Which of 16 crystals that contain gallium has a maximum zone-centre phonon frequency without LO shift of 303 cm⁻¹, to within 20 cm⁻¹? We calculate the maximum zone-centre phonon frequency without LO shift with PET-MAD-S 1.6 in UPET, one candidate at a time. We already have the volume per atom for each candidate from previous calculations:

<table>
<tr><th>candidate</th><th>volume per atom (Å³)</th></tr>
<tr><td>GaInCu2O4 (P2/m)</td><td>12.2</td></tr>
<tr><td>Y2Ga3N5 (Immm)</td><td>11.7</td></tr>
<tr><td>Al2GaSbN2 (Cm)</td><td>14.7</td></tr>
<tr><td>Al2GaSb2As (I-4m2)</td><td>27.0</td></tr>
<tr><td>Y5GaN6 (Cm)</td><td>16.3</td></tr>
<tr><td>GaIn3Sb4 (R3m)</td><td>33.5</td></tr>
<tr><td>La2Ga4Pd3Ir (P4mm)</td><td>19.4</td></tr>
<tr><td>GaBSbN (Pmm2)</td><td>17.6</td></tr>
<tr><td>AlGaCuSe4 (I-4)</td><td>23.6</td></tr>
<tr><td>Al3GaIn2Sb6 (Cm)</td><td>31.1</td></tr>
<tr><td>AlGaAsN (Pc)</td><td>17.4</td></tr>
<tr><td>Sc6GaBiC2 (P4/mmm)</td><td>18.3</td></tr>
<tr><td>GaCuO2 (P6_3/mmc)</td><td>10.9</td></tr>
<tr><td>BaLiGaF6 (P312)</td><td>14.5</td></tr>
<tr><td>Al3GaIn2N6 (P3m1)</td><td>12.2</td></tr>
<tr><td>AlGa3Sb2P2 (P3m1)</td><td>24.5</td></tr>
</table>

For crystals that contain gallium, previous results suggest that the maximum zone-centre phonon frequency without LO shift is mostly lower where the volume per atom is larger. The choice is guided by this.

1. Our first choice is Y5GaN6. Its maximum zone-centre phonon frequency without LO shift is 619 cm⁻¹.
2. The result lies above the target. We therefore move to AlGa3Sb2P2, with a larger volume per atom of 24.5 Å³, and obtain 427 cm⁻¹.
3. The linear estimate from the last two results places the target near a volume per atom of 29.8 Å³. The closest remaining candidate is Al3GaIn2Sb6, at 31.1 Å³, which yields 314 cm⁻¹.

This is the crystal we were looking for, and the search ends here.